I looked for a crystal among 12 films with (001) faces with an ionisation energy of 5.777 eV within 0.200 eV, calculating one candidate at a time with PBEsol in Quantum ESPRESSO. The band gap for each candidate, from earlier calculations:

```
candidate	crystal structure	film	band gap (eV)
AlHO2(001)	Pa-3	9.5 Å	4.247
La2O3(001)	P-3m1	6.0 Å	3.910
Ti5S2O8(001)	–	12 Å, S at the surface	0.909
Sc3Ga2N5(001)	C2/m	14.8 Å	1.048
CaMoO4(001)	I4_1/a	5.7 Å	3.633
RbTcO4(001)	I4_1/a	6.5 Å	3.651
BaSiN2(001)	Cmce	3.8 Å	1.408
TaNO(001)	P2_1/c	7.7 Å	1.868
Sr2PdO3(001)	–	13 Å, Sr at the surface	0.267
Rb2CaH3Br(001)	–	15 Å, Br at the surface	3.387
Ti3V2O10(001)	–	7 Å, V at the surface	0.230
TiGeO4(001)	P2_1/c	4.9 Å	2.472
```

Earlier results for films with (001) faces show that those with a larger band gap mostly have a higher ionisation energy. I used this to choose the candidates. First candidate: AlHO2(001), giving 6.990 eV. Too high. I moved to a smaller band gap with Rb2CaH3Br(001) (3.387 eV), which gives 5.795 eV. So this crystal is the one that was wanted, and no further candidates need to be checked.